Using Stillinger-Weber in LAMMPS 22 Jul 2025, the density of Zn6Cd2TeSeS6 (Pm) is calculated at several values of the biaxial strain in the (100) plane until it comes to 4.661 g/cm³, within 0.010 g/cm³. The calculations are limited to 0, +1, +2 and +3 %, and no other settings are possible.

At 0 % the result is 4.681 g/cm³.

So far the result is too high. From physics we know that stretching a crystal usually lowers its density. Following that, the next run is at +2 %, which gives 4.572 g/cm³.

The target lies between the results at 0 % and +2 %, so the next run is at +1 %, between them. It gives 4.625 g/cm³.

The search ends without a match. The target 4.661 g/cm³ lies between the results for 0 % and +1 %, which are neighbouring settings, but neither result is within the tolerance. The closer one is 0 %, with 4.681 g/cm³. A straight line between the two results reaches the target at about +0.4 %.